## Tuning the heat capacity at 300 K of BP (zinc blende) by share of P replaced by Sb

Here we look for the share of P replaced by Sb at which the heat capacity at 300 K of BP (zinc blende) equals 17.8 J/(K·mol of atoms), within 0.2 J/(K·mol of atoms), based on PBEsol calculations in VASP 6.6.1. Runs are available only at the following settings: 0, 25, 50, 75 and 100 %.

A first run at 25 % yields 16.0 J/(K·mol of atoms). Since the result lies below the target and one run says nothing about the trend, a second run is made at 0 %. It yields 14.7 J/(K·mol of atoms). From a straight line through the two latest results, the target should be reached at roughly 60 %. At 50 %, the nearest setting available, the result is 17.1 J/(K·mol of atoms). The last two runs, joined by a straight line, give an estimate of about 65 %. The next run therefore goes to 75 %, the nearest available setting, giving 17.9 J/(K·mol of atoms). This is close enough to 17.8 J/(K·mol of atoms), so no further runs are needed.